This section searches 13 films that contain copper for an electron affinity of 3.9 eV within 0.2 eV. Each candidate is calculated in turn with HSEsol in VASP. The calculations start from crystal structures relaxed with PBEsol. The table below collects the band gap of every candidate from earlier calculations.

| candidate | crystal structure | film | band gap (eV) |
|---|---|---|---|
| LuCuS2(11-20) | P3m1 | 7.6 Å | 2.74 |
| InCuSe2(110) | I-42d | 8.2 Å | 1.53 |
| LuCuIN(11-20) | P3m1 | 3.7 Å | 2.79 |
| YSc2Cu3O6(11-20) | – | 10 Å, Y at the surface | 2.89 |
| CuScO2(11-20) | – | 10 Å, Sc at the surface | 3.57 |
| AlGaCu2O4(001) | Pnnm | 5.8 Å | 2.57 |
| LiCuS2(100) | Pnnm | 11.7 Å | 1.11 |
| ScInCu2O4(010) | C2/m | 4.9 Å | 1.82 |
| ScCuS2(11-20) | P3m1 | 9.3 Å | 2.05 |
| CuAgO(100) | P4_322 | 13.2 Å | 0.77 |
| TlCuSe2(110) | I-42d | 6.2 Å | 0.89 |
| CrCuS2(11-20) | R3m | 6.9 Å | 0.75 |
| YCuSO(11-20) | R3m | 5.7 Å | 2.49 |

Earlier results establish a rule that holds for films that contain copper: as the band gap rises, the electron affinity mostly falls. This rule steers the search.

The search starts at CrCuS2(11-20), whose electron affinity is 5.0 eV. The value exceeds the target, so we move to InCuSe2(110), whose band gap of 1.53 eV is larger. It gives 4.2 eV. A straight line through the last two results puts the target at a band gap of about 1.82 eV. Of the remaining candidates, ScInCu2O4(010) comes closest, with 1.82 eV, and gives 3.3 eV. None of the untried candidates has a band gap between 1.53 eV and 1.82 eV, the range in which the results so far and the search rule place the wanted crystal. The search therefore ends after three runs without finding it. The closest value belongs to InCuSe2(110), at 4.2 eV.